Finding the right longitudinal speed of sound among crystals that contain lanthanum

Which of 12 crystals that contain lanthanum had a longitudinal speed of sound of 5.59 km/s, within 0.10 km/s? The longitudinal speed of sound was calculated for one candidate at a time with MACE-MPA-0 in MACE.

The volume per atom of the candidates had been calculated before, and the values appear in the table below.

```
candidate	volume per atom (Å³)
LaYNb2O8 (C2)	13.582
La2Cd3Pt3 (Amm2)	23.639
LaY2N3 (P-3m1)	16.029
Ba2LaCu2BiO7 (Pmm2)	15.678
La3TiO6 (Pm)	15.407
CaLa2SiO6 (R-3)	12.581
LaSeO (Cmce)	20.961
LaNd (R-3m)	36.230
LaAl6 (P4/nbm)	20.421
La3In (Cu3Au type)	32.694
LaYRu4P4 (C2/m)	16.471
LaTlSe2 (R-3m)	33.067
```

Previous calculations on crystals that contain lanthanum had shown a tendency for the longitudinal speed of sound to be lower when the volume per atom was larger. That tendency guided which candidate came next.

LaNd was calculated first. Its longitudinal speed of sound came to 2.83 km/s.

With the result too low, the next pick was LaAl6, whose volume per atom was smaller at 20.421 Å³. It gave 5.54 km/s.

The match was close enough to 5.59 km/s, and the search among the crystals ended with this one.